Sought is the share of Si replaced by Sn at which TiSi3O8 (P3m1) has a lattice parameter a of 5.6623 Å, within 0.0400 Å. Calculations with PBEsol in the unnamed code are used. Calculations can be carried out only at 0, 33.3, 66.7 and 100 %.

Starting at 66.7 %, the result is 5.8753 Å. Too high. A second run at 0 % is needed to establish the direction and gives 5.3766 Å.

The linear estimate based on the last two runs is 38 %. Taking the nearest available setting, 33.3 %, yields 5.6691 Å. This result lies within the tolerance of the target value, so no further runs were made.